Calculations with PET-OMat-S in UPET 0.3.1 are used to find the pressure at which the lattice parameter a of Sc3AlGa2N6 (Cm) is 11.074 Å, within 0.050 Å. The set of settings at which runs are possible is limited to 0, 4, 8, 12 and 16 GPa.

A first calculation at 0 GPa gives 11.560 Å. The current value is too high. It is known that pressure usually shortens the lattice parameters. The search therefore moves to 8 GPa, which yields 11.212 Å. A linear estimate from the last two runs gives about 11.2 GPa. Since 12 GPa is the nearest available setting, it is used next, yielding 11.089 Å. This meets the target: at 12 GPa the value is 11.089 Å, after three runs in total.